Which of 10 crystals of space group P4_2/mnm has a minimum direct gap of 0.645 eV, within 0.100 eV? We calculate the minimum direct gap with PBEsol in FLEUR, one candidate at a time. Before these calculations, the structures had been relaxed with r2SCAN.

For every candidate, we already know the mean atomic mass:

| candidate | mean atomic mass (u) |
|---|---|
| Ga3Ru | 77.56 |
| AlN | 20.49 |
| AlSb | 74.37 |
| Ta2ZnO6 | 58.14 |
| BeO | 12.51 |
| AlAs | 50.95 |
| AlP | 28.98 |
| TiO2 | 26.62 |
| Ga3Os | 99.85 |
| InP | 72.90 |

Among crystals of space group P4_2/mnm, earlier results link mean atomic mass and minimum direct gap: those with a higher mean atomic mass mostly have a smaller minimum direct gap. This helps us pick.

The search begins with AlSb, which gives 0.965 eV. Since the result is too high, we choose a crystal with a higher mean atomic mass. This is Ga3Ru, at 77.56 u. Its result is 0.703 eV. The result is within the tolerance of the target. We have found the crystal.